The search covers 9 crystals that contain oxygen. The goal is an elastic constant C12 of 126.39 GPa, within 2.00 GPa. Each candidate is calculated in turn with PBE in the unnamed plane-wave code. Earlier calculations provide the volume per atom of every candidate. The table shows them.

```
candidate   structure  volume per atom (Å³)
KLaZr2O6       P4/mmm                14.345
Mg3SnO          Pm-3m                16.941
RbKSn2O3         R-3m                23.707
MgO            P6_3mc                12.253
TaPO5          P4/nmm                12.294
ZrTiPb2O6        I4mm                14.570
KBiO2            R-3m                17.988
MgGeO3            R-3                10.092
BaSrHfTiO6      F-43m                13.548
```

The candidates are crystals that contain oxygen. In earlier results for such crystals, a larger volume per atom mostly went with a lower elastic constant C12. This rule guides the search.

The search starts with KLaZr2O6, whose elastic constant C12 is 68.03 GPa. The value is too low. So the next pick is MgGeO3, whose volume per atom is smaller, at 10.092 Å³. It gives 127.52 GPa. This crystal meets the target of 126.39 GPa. The search stops here.